### The maximum zone-centre phonon frequency without LO shift of crystals of space group R3: a search for a given value

Calculations with PET-MAD-S 1.6 in UPET 0.3.1 are performed on one candidate at a time to find which of 13 crystals of space group R3 has a maximum zone-centre phonon frequency without LO shift of 1241.7 cm⁻¹, within 20.0 cm⁻¹. For each candidate, the mean nearest-neighbour distance obtained in earlier calculations is given in the table below.

```
candidate   mean nearest-neighbour distance (Å)
Al3GaPd4                                  2.570
Ga2AsN3                                   1.942
Li2WGeTe6                                 2.718
ScAlGa2S6                                 2.403
Ga2In2P3F3                                2.230
MgCdGe2O6                                 1.926
Al3Pd4Pb                                  2.579
Ru4GeSn3                                  2.555
GePb6C5                                   2.351
LiV2HO6                                   1.663
Li2ZrWO6                                  1.943
InB2P3                                    2.070
Ag3SBr                                    2.584
```

Among crystals of space group R3, a larger mean nearest-neighbour distance has been found in earlier results to go mostly with a lower maximum zone-centre phonon frequency without LO shift, and the selection was guided accordingly.

1. Calculation of Al3Pd4Pb as the first candidate yields 303.2 cm⁻¹.
2. This result is too low, so a crystal with a smaller mean nearest-neighbour distance is taken next: LiV2HO6, with a mean nearest-neighbour distance of 1.663 Å. It gives 1238.1 cm⁻¹.

The target of 1241.7 cm⁻¹ is reached within the tolerance, and the search was completed after two runs with this crystal.